Calculations with PBEsol in VASP are used to find at which biaxial strain in the (0001) plane the mean nearest-neighbour distance of LaScFeBiO6 (R3) comes to 2.0775 Å, within 0.0010 Å. Runs could be performed at 0, +0.8, +1.6 and +2.4 % and at no other settings.

To begin with, a run at 0 % gives 2.0729 Å. Here the value was too low, and stretching a crystal usually moves its atoms apart. The next setting chosen on that basis was +1.6 %, giving 2.0877 Å. The last two runs, joined by a straight line, point to about +0.50 %. The closest available setting, +0.8 %, gives 2.0801 Å. The search therefore ends without a match. Its closest result is 2.0801 Å, obtained with +0.8 %. The target of 2.0775 Å lies between the results for 0 % and +0.8 %, and a straight line through them would reach it at roughly +0.51 %.